Finding the thickness of a film with (001) faces that gives TiW (P2_1/m) the wanted mean nearest-neighbour distance

This entry searches for the thickness of a film with (001) faces at which the mean nearest-neighbour distance of TiW (P2_1/m) is 2.524 Å, allowing 0.006 Å. PBEsol calculations in the unnamed code supply the values. Runs are possible only at the following settings: 5.1, 10.3, 15.4 and 20.5 Å.

The first run, at 10.3 Å, gives 2.599 Å. Too high so far. Since a single run gives no direction, a second one follows at 20.5 Å, with 2.647 Å. That moved away from the target. Going the other way, to 5.1 Å, gives 2.525 Å. That is close enough to the target of 2.524 Å, and the search stops after three runs.